For SrS (rock salt), where does the volume per atom hit 26.877 Å³, to within 0.070 Å³, as we vary the biaxial strain in the (001) plane? We find out with PBEsol in Quantum ESPRESSO. Now, runs can be done at -1.5, -0.75, 0, +0.75 and +1.5 %, but not at any other setting.

First we try 0 %. That gives 26.571 Å³. The value so far is too low, and since stretching a crystal usually gives it more volume, the next setting to try is +0.75 %, which gives 26.912 Å³. That result is within the tolerance, and the search ends. Between the runs, an interpolation puts the exact value of 26.877 Å³ at about +0.673 %.